The question here is which of 8 crystals that contain antimony reaches a band gap of 3.4 eV, give or take 0.1 eV. We calculated the band gap one candidate at a time, using HSE06@PBE in GPAW. The geometries were relaxed first, using PBE, and then kept fixed for these calculations.

We already have the mean atomic mass for all candidates. It is given in the following table.

```
candidate   structure  mean atomic mass (u)
Zn4B3SbO10         Cm                 31.98
B2SbAs            R3m                 54.58
Na2TaSbO6      P2_1/c                 44.47
Ca6SbPCl6      P4/mmm                 43.28
NaSb           P2_1/c                 72.38
Al5Sb2As3          C2                 60.32
Al3InSb4         Pmm2                 85.35
TaSn2SbO6        I4/m                 63.61
```

Previous results for crystals that contain antimony suggest that the mean atomic mass and the band gap tend to move in opposite directions: a higher mean atomic mass mostly means a smaller band gap. We let this guide our choice.

For NaSb, our first candidate, we get a band gap of 0.8 eV. The result is too low. Zn4B3SbO10, with a mean atomic mass of 31.98 u, is a candidate with a lower mean atomic mass, and it gives 3.4 eV. So this is the crystal we were looking for.